## Searching crystals of space group Cm for a target band gap

Target: a band gap of 1.9 eV, within 0.1 eV, among 13 crystals of space group Cm. Candidates are computed one by one using r2SCAN in GPAW 26.7.0. Structures were relaxed beforehand with PBE.

Each candidate with its known mean atomic mass:

```
candidate,mean atomic mass (u)
Li2CuTeS3I,53.5
ScGaN2,35.7
SiGe3Sn2,80.6
Sc2AlGaIn2N6,41.7
CdSiGe2S5,49.6
Li2TiCu2S4,35.2
Al3GaAsP3,39.8
B4SbAsP2,37.7
Si3GeSn2,65.7
ScAl2Ga2N5,30.8
ScTa2GaO8,50.4
OsWP4,83.0
GaIn5N6,60.7
```

Earlier results show that, for crystals of space group Cm, the band gap is mostly smaller when the mean atomic mass is higher. This guides which candidate comes next.

Starting with ScAl2Ga2N5, the band gap comes out as 2.5 eV.

Too high. Next is Al3GaAsP3, with the higher mean atomic mass of 39.8 u, giving 1.9 eV.

This lies close enough to the target of 1.9 eV, which makes this crystal the answer.